The target is a density of 4.38 g/cm³ (within 0.01 g/cm³) for LiTiPbH6 (F-43m). Calculations with PBE in the unnamed code locate the required biaxial strain in the (001) plane. We considered exclusively the values -2, -1, 0, +1 and +2 %.

The first run, at +1 %, gives 4.20 g/cm³. The value so far is too low. Since stretching a crystal usually lowers its density, the next run uses -1 % and gives 4.32 g/cm³. Next comes -2 %, the setting closest to the linear estimate of about -2.0 %. It gives 4.37 g/cm³. The result agrees with the target of 4.38 g/cm³ within the tolerance, and the search is complete.